Among 14 crystals that contain aluminium, one with a density of 5.1 g/cm³ (tolerance 0.2 g/cm³) is wanted. Candidates are calculated singly with rSCAN in GPAW 26.7.0. The mean atomic mass is available for each candidate beforehand:

| candidate | mean atomic mass (u) |
|---|---|
| Al2Pt (antifluorite) | 83 |
| AlGa2Co2 (P-3m1) | 57 |
| NbAlRu2 (Heusler) | 81 |
| Al2Pd (antifluorite) | 53 |
| Al4Sb2AsP (P3m1) | 57 |
| LiAl2Rh (Heusler) | 41 |
| AlSb (wurtzite) | 74 |
| Al2CS (P3m1) | 25 |
| TiAl (WC type) | 37 |
| AlRu (CsCl type) | 64 |
| AlGa3P4 (P-43m) | 45 |
| AlInP2 (P3m1) | 51 |
| Al2Ga2Sb2AsP (Pm) | 68 |
| AlP (P6_3/mmc) | 29 |

In earlier results for crystals that contain aluminium, the density is mostly higher where the mean atomic mass is higher. The search relies on this within these crystals.

First, NbAlRu2 is calculated, giving a density of 9.2 g/cm³. Above the target, so the search turns to a lower mean atomic mass. AlGa3P4, at 45 u, yields 3.6 g/cm³. Since the value is too low, we choose AlGa2Co2, whose mean atomic mass is higher at 57 u. The result is 7.1 g/cm³. Joining the last two results by a straight line gives a mean atomic mass of about 50 u. AlInP2, with 51 u, is nearest among those left and yields 3.7 g/cm³. From a linear estimate, the target lies at a mean atomic mass of about 53 u. Among the candidates left, Al2Pd is closest with 53 u, giving 5.2 g/cm³. This crystal meets the target of 5.1 g/cm³ within tolerance, so the search stops.